**Ca2ScNbO6 (P4/mmm): search over pressure for a target lattice parameter c**

Aim of this series: the pressure giving Ca2ScNbO6 (P4/mmm) a lattice parameter c of 8.1287 Å within 0.0040 Å, found from runs with MACE-MPA-0 in MACE. We could run the calculations at 0, 1.5, 3 and 4.5 GPa, and at no other settings.

First run at 0 GPa: 8.1536 Å. The value so far was too high. Since pressure usually shortens the lattice parameters, the next run used 1.5 GPa, on the side this pointed to, and gave 8.1267 Å. That met the target within the tolerance. The search was closed after two runs.